Which of 10 crystals of four elements has a shear modulus of 81 GPa, within 3 GPa? Candidates were calculated one after another with PET-OMat-S in UPET. As a starting point, the following table gives the mean nearest-neighbour distance of each candidate from earlier calculations.

```
candidate            mean nearest-neighbour distance (Å)
Ga6As3PN2 (P31m)                                  2.1823
Cd3CoAgAu3 (P4mm)                                 2.8832
Cd4TeSe2S (P1)                                    2.6519
Hf2TiCrN4 (P2/m)                                  2.1741
V4Ni4Si3Sn (P-43m)                                2.3753
Mn2Co2SbAs (P-4m2)                                2.4312
AlIn2Sb2N (P3m1)                                  2.4040
AlGaInP3 (Pmm2)                                   2.4243
Li2FeCuO4 (I-4m2)                                 1.9925
Ti2Al12WMo (P4/mmm)                               2.7000
```

Earlier results for crystals of four elements show that those with a larger mean nearest-neighbour distance mostly have a lower shear modulus, and this trend guided the choice of candidates. With AlIn2Sb2N as the first candidate, the shear modulus is 14 GPa. Being too low, the value calls for a smaller mean nearest-neighbour distance. For Li2FeCuO4, with 1.9925 Å, the result is 81 GPa. No other candidates were needed, because this crystal meets the target of 81 GPa within the tolerance.